Which of 9 films with (111) faces that contain fluorine has an electron affinity of 1.30 eV, within 0.20 eV? The electron affinity is calculated with PBEsol in Quantum ESPRESSO 7.5, one candidate at a time.

For each candidate, the band gap is already available from earlier work. The table lists them.

| candidate | crystal structure | film | band gap (eV) |
|---|---|---|---|
| Ge4F(111) | – | 13 Å, H-capped, F at the surface | 0.172 |
| Sr3H2F4(111) | – | 10 Å, H at the surface | 4.368 |
| Ge3F(111) | – | 10 Å, H-capped, F at the surface | 0.168 |
| PbF2(111) | fluorite | 6.8 Å | 4.458 |
| Sr3Cl2F4(111) | – | 10 Å, Cl at the surface | 5.383 |
| SrF2(111) | fluorite | 6.6 Å | 6.415 |
| Si3F(111) | – | 9 Å, H-capped, F at the surface | 0.766 |
| CaClF(111) | – | 8 Å, F at the surface | 4.742 |
| CdF2(111) | fluorite | 6.2 Å | 3.206 |

Among films with (111) faces that contain fluorine, a larger band gap has mostly gone with a smaller electron affinity in earlier results. The search uses this to pick candidates.

Candidate 1 is CdF2(111). The calculation gives 5.04 eV. The result is too high. We move to a crystal with a larger band gap, SrF2(111) (6.415 eV), which gives 1.30 eV. This crystal is the one that was looked for, so the search stops here.